## The elastic constant C11 of crystals of space group P-4m2 and the selection of a candidate

This section seeks, among 12 crystals of space group P-4m2, one whose elastic constant C11 is 90.00 GPa within 10.00 GPa. Each candidate is calculated in turn with MACE-MPA-0 in MACE. From earlier calculations, the volume per atom is available for every candidate. These values appear in the table that follows.

\begin{tabular}{lr}
\hline
candidate & volume per atom (Å³) \\
\hline
MgZn2CdTe4 & 32.7 \\
GaInAs2 & 26.7 \\
Al4Bi2SbAs & 29.7 \\
FeCo3Cu3Mo & 11.9 \\
HfNbO4 & 11.1 \\
TiIr2Mo5 & 15.2 \\
GaAlAs2 & 23.6 \\
Ti2MnAl2FePd2 & 13.8 \\
Cu2SeO & 15.4 \\
RbScCdN2 & 22.0 \\
Mn3Ga2Fe3C2 & 11.2 \\
HfGeO4 & 10.8 \\
\hline
\end{tabular}

For crystals of space group P-4m2, earlier results indicate that a larger volume per atom usually comes with a lower elastic constant C11. The search uses this as a guide.

For Ti2MnAl2FePd2, the first candidate, the elastic constant C11 comes out as 232.01 GPa. Since the value is too high, a crystal with a larger volume per atom is chosen next. This is GaAlAs2, with 23.6 Å³, and it gives 130.16 GPa. From a straight line through the last two points, a volume per atom of about 27.5 Å³ should meet the target. The nearest candidate left is GaInAs2, at 26.7 Å³, giving 93.85 GPa. Since the result is close enough to the target of 90.00 GPa, this is the crystal sought, found after three runs.